The question here is which of 10 crystals of space group Cm has a Young's modulus of 49 GPa, within 5 GPa, with the Young's modulus calculated for one candidate at a time at the MACE-MPA-0+D3(BJ) level in MACE. Earlier calculations provide the volume per atom for every candidate, as summarised below.

```
candidate,volume per atom (Å³)
Y4S5O,21.531
CaMg2ZnCd2Se6,27.780
Ta3NbN4O4,13.730
Ga3TeSe2,26.038
Bi3AsSe6,26.981
Hf3Se2S4,22.343
Bi5SbTe4S5,29.309
Al6SbAs3P2,22.612
Li4Nb4SO7,10.549
Bi3Sb3Te6SeS2,30.376
```

Since earlier results for crystals of space group Cm show that those with a larger volume per atom mostly have a lower Young's modulus, the volume per atom of each candidate offered a guide to where its Young's modulus would lie.

The first candidate is Bi3AsSe6, whose Young's modulus comes out as 40 GPa.

As the result falls short of the target, the search turns to a crystal with a smaller volume per atom, namely Al6SbAs3P2 (22.612 Å³), and obtains 96 GPa.

A straight line through the last two results puts the target at a volume per atom of about 26.279 Å³. Of the remaining candidates, Ga3TeSe2 comes nearest with 26.038 Å³, and it gives 50 GPa.

The crystal thus satisfies the requirement, and the search concluded after three runs.